# Screening crystals that contain germanium for a set formation energy

This search runs through 11 crystals that contain germanium, one r2SCAN+rVV10 calculation in the unnamed plane-wave code at a time, until a formation energy of −0.984 eV/atom, within 0.100 eV/atom, turns up.

Each candidate's mean nearest-neighbour distance comes from earlier calculations and appears in the table below.

| candidate | mean nearest-neighbour distance (Å) |
|---|---|
| ZrHfSiGeO8 (I-4) | 1.7795 |
| Hf2SiGeO8 (I-4) | 1.7783 |
| NiPdSiGe (P2_1/m) | 2.3595 |
| PtRu3Si3Ge (Pm) | 2.4292 |
| Ge2Sn2TeSe2S (Pm) | 2.6320 |
| FeCo3Ge (Cmcm) | 2.4382 |
| HfTi2GeSe8 (Pmm2) | 2.5072 |
| CuPdGe4 (R-3m) | 2.5272 |
| GeSe (Pnma) | 2.5560 |
| Ge3N2O3 (Cmcm) | 1.8850 |
| Ge3TeS2 (I4/mmm) | 2.6612 |

For crystals that contain germanium, earlier results link the two properties: where the mean nearest-neighbour distance is larger, the formation energy is mostly higher too. That pattern steers the search.

For PtRu3Si3Ge, the first candidate, the calculation returns −0.563 eV/atom.

Since the value lies above the target, we choose NiPdSiGe for its smaller mean nearest-neighbour distance, 2.3595 Å. Its result is −0.416 eV/atom.

The value for NiPdSiGe moves the wrong way. Other factors besides the mean nearest-neighbour distance are at work, so we keep searching. Since the value lies above the target, we choose Ge3N2O3 for its smaller mean nearest-neighbour distance, 1.8850 Å. Its result is −0.968 eV/atom.

That matches the target of −0.984 eV/atom, and the search ends after three runs.